# Reaching a target mean nearest-neighbour distance in CdS (P6_3mc) by adjusting the pressure

Using RPBE in VASP, we look for the pressure that brings the mean nearest-neighbour distance of CdS (P6_3mc) to 2.593 Å, with a tolerance of 0.001 Å. The available settings are limited to 0, 0.5, 1 and 1.5 GPa.

Our first try is at 0 GPa, which gives 2.602 Å. Our current value is too high, and pressure usually brings the atoms closer together. The search therefore moves to 0.5 GPa, which gives 2.593 Å. This is close enough to the target, and no further runs are needed.